## Screening crystals that contain tellurium for a set value of minimum direct gap

This report tracks a search among 11 crystals that contain tellurium for a minimum direct gap of 0.4 eV within 0.1 eV, using HSEsol in VASP, one candidate per run. Relaxation of the structures was done earlier, with r2SCAN. The mean atomic mass is available for all candidates:

```
candidate	structure	mean atomic mass (u)
ZnCd5Te6	P31m	116
Cu2HgSiTe4	I-42m	108
Sn4PbTe5	I4/mmm	132
Ga2TeSe2	P1	85
AgInTe2	P-4m2	119
Zn6Te2Se3S	P3m1	76
Sc2GeTe4	I-4m2	96
Zn5PbTe5S	P3m1	100
MgAg2SnTe4	I-42m	109
MgCd2Te3	Cmc2_1	105
Pb3Te2Se	C2/m	159
```

For crystals that contain tellurium, earlier results link a higher mean atomic mass mostly to a smaller minimum direct gap. The next candidate is chosen accordingly. Starting with MgAg2SnTe4, we obtain a minimum direct gap of 0.7 eV. Above target. The next candidate, AgInTe2, has a higher mean atomic mass of 119 u and gives 0.5 eV. With the target, 0.4 eV, met, this is the crystal sought. The search ends after two runs.